# Tuning the volume per atom of TiCrCN (Cm) by pressure

The target was a volume per atom of 8.906 Å³ for TiCrCN (Cm), with a tolerance of 0.009 Å³, and the setting to find was the pressure. All runs used PBEsol in VASP. I was limited to runs at 0, 1.5, 3 and 4.5 GPa, so no intermediate settings were tried.

My first run was at 1.5 GPa. It gave 8.925 Å³. The result so far was too high, and pressure lowers the volume per atom. That pointed to 4.5 GPa as the next setting, which gave 8.834 Å³. Since the target fell between the values at 1.5 GPa and 4.5 GPa, I tried 3 GPa, which lies in between. That gave 8.879 Å³. The search ended without a match. 8.906 Å³ lay between the results for the neighbouring settings 1.5 GPa and 3 GPa, yet both missed it by more than the tolerance. I reported 1.5 GPa, which gave 8.925 Å³, as the closest. Linear interpolation between the two put the target at roughly 2.1 GPa.

Here are all the runs described above, in the order I ran them:

| pressure (GPa) | volume per atom (Å³) |
|---|---|
| 1.5 | 8.925 |
| 4.5 | 8.834 |
| 3 | 8.879 |